Worked example: searching crystals of space group Cm for a target formation energy

Here is a search problem. Which of these 14 crystals of space group Cm has a formation energy of −1.2906 eV/atom to within 0.1000 eV/atom? We answer it with VASP 6.6.1 at the r2SCAN level, one candidate after another.

Each candidate's mean atomic mass is known in advance and listed here.

```
candidate      mean atomic mass (u)
LuNb2AlO8                        43
Si4GeSn2PbO16                    37
Li4Nb4S7O                        40
GaSb4As5                         93
AlCdAgTe3                       105
AlGa4Sb2As3                      77
Nb3VN5                           44
Sc3Al2GaN6                       29
LaY2Al3O9                        36
Si3Sn5                           85
MgGe2SnAs4                       73
Li2HgSnSe3S                      75
YScAlN3                          34
In2CdSnAs3P                      90
```

For crystals of space group Cm, earlier results show the mean atomic mass and the formation energy mostly rising together, so a higher mean atomic mass suggests a higher formation energy. That guides our choice.

Our first calculation is for Sc3Al2GaN6, and it gives a formation energy of −1.5366 eV/atom. This is too low, so a crystal with a higher mean atomic mass is chosen next: YScAlN3, with a mean atomic mass of 34 u. It gives −1.7165 eV/atom. The result for YScAlN3 moved away from the target, against the rule of thumb. So the mean atomic mass is not all that counts here. Since the result is too low, Nb3VN5 comes next. Its mean atomic mass of 44 u is higher. The calculation gives −1.2362 eV/atom. This crystal fits the target, and the search is done.